# Which of the crystals of four elements meets a target formation energy

To find a formation energy of -0.93 eV/atom, within 0.08 eV/atom, among 10 crystals of four elements, we evaluate the candidates one at a time with r2SCAN+D3(BJ)-ATM in the unnamed plane-wave code.

Earlier calculations supply the volume per atom for all candidates, and the table below lists them.

| candidate | structure | volume per atom (Å³) |
|---|---|---|
| ZnAlInO4 | R3m | 11.113 |
| YV2InO8 | I-4 | 11.294 |
| GaSbTeSe2 | R3m | 26.075 |
| Ca2PH3O6 | P-62m | 10.288 |
| MgZnAl4O8 | F-43m | 9.368 |
| Na2LiCuTe2 | P-6m2 | 23.513 |
| K3Ta2NbSe9 | P4/mmm | 26.042 |
| Mg3ZnSn2O8 | R-3m | 11.241 |
| Sc2AlInN4 | Cm | 10.864 |
| Si2GeSnO8 | Pm | 9.135 |

Earlier results indicate that, within crystals of four elements, the formation energy is mostly higher where the volume per atom is larger. This trend guides the selection.

The first candidate is MgZnAl4O8, and its formation energy is -3.11 eV/atom.

Since the value is too low, the search moves to GaSbTeSe2, whose volume per atom is larger at 26.075 Å³. Its result is -0.31 eV/atom.

A straight line through the last two results puts the target at a volume per atom of about 22.376 Å³. Of the candidates left, Na2LiCuTe2 comes nearest with 23.513 Å³, and it gives -0.85 eV/atom.

The search therefore ends with this crystal, after three runs.